Which of 10 films that contain strontium has an ionisation energy of 7.8 eV, within 0.1 eV? We calculate the ionisation energy for one candidate at a time with PBEsol in CP2K 2026.2. The crystal structures come from a prior relaxation with r2SCAN.

For each candidate, earlier calculations supply the band gap, shown in the table that follows.

```
candidate         crystal structure    film  band gap (eV)
Sr2PdO3(001)                   Immm  12.7 Å            0.2
RbSrCO3F(11-20)               P-6m2   7.9 Å            3.5
SrZrO3(001)                    Pnma   8.6 Å            3.5
SrCaCu2P2(11-20)              P-3m1   8.0 Å            0.7
Sr3P4(010)                     Fdd2   4.3 Å            1.3
SrF2(111)                  fluorite   6.6 Å            6.5
Sr3CrN3(0001)                P6_3/m   5.2 Å            0.5
Sr2ZrTiO6(100)                 I4/m   5.6 Å            3.6
SrCaSb(100)                  I4/mmm   4.8 Å            0.3
BaSrCa2Sb2O(100)               I4mm   4.8 Å            0.9
```

Among films that contain strontium, a larger band gap mostly goes with a higher ionisation energy, according to earlier results. The search uses this to choose among the candidates.

We start with SrZrO3(001), which gives 5.8 eV. To bring the result up toward the target, we choose a larger band gap: SrF2(111) with 6.5 eV, giving 7.8 eV. The search therefore ends with this crystal as the one sought.